Runs with PBEsol in GPAW are used to find the share of Te replaced by Bi at which the lattice parameter c of ZnCdTe2 (P-4m2) equals 6.30 Å within 0.01 Å. Calculations are available only at the following settings: 0, 6.25, 12.5 and 25 %.

Starting at 12.5 %, the run gives 6.38 Å.

Since the result is too high and one run cannot tell the direction, a second run follows at 6.25 %. It gives 6.32 Å.

Moving further in the same direction, to 0 %, gives 6.30 Å.

This lies within the tolerance of the target, so the search ends after three runs.

The runs described above are gathered here, with the earliest first.

\begin{tabular}{lr}
\hline
share replaced (\%) & c (Å) \\
\hline
12.5 & 6.38 \\
6.25 & 6.32 \\
0 & 6.30 \\
\hline
\end{tabular}